Which of 11 crystals that contain lutetium has an elastic constant C33 of 404.4 GPa, to within 6.0 GPa? To answer this, candidates are calculated one after another with MACE-MPA-0 in MACE. The mean nearest-neighbour distance of each candidate is known from earlier calculations and is listed below.

```
candidate   structure  mean nearest-neighbour distance (Å)
CeLu2H9         P-3m1                                2.153
LuTiSO6          P312                                1.818
Lu2MgHfO6          R3                                2.091
LuScO3          P-3m1                                2.171
LuYO3            P3m1                                2.251
LuAl3O6            R3                                1.913
LuYO3             R3c                                2.201
LaLuAl2O6      P4/mmm                                2.010
LuScO3           P3m1                                2.156
LuTaO4          I-4m2                                2.021
LuNbSiGeO8      I-4m2                                1.776
```

Earlier results for crystals that contain lutetium show that those with a larger mean nearest-neighbour distance mostly have a lower elastic constant C33. This guides the choice of candidates. Starting with Lu2MgHfO6, one obtains an elastic constant C33 of 191.2 GPa. Since the result is too low, the search moves to a smaller mean nearest-neighbour distance. The candidate LuNbSiGeO8, whose mean nearest-neighbour distance is 1.776 Å, gives 405.3 GPa. Accordingly, this is the crystal sought, and the search is concluded.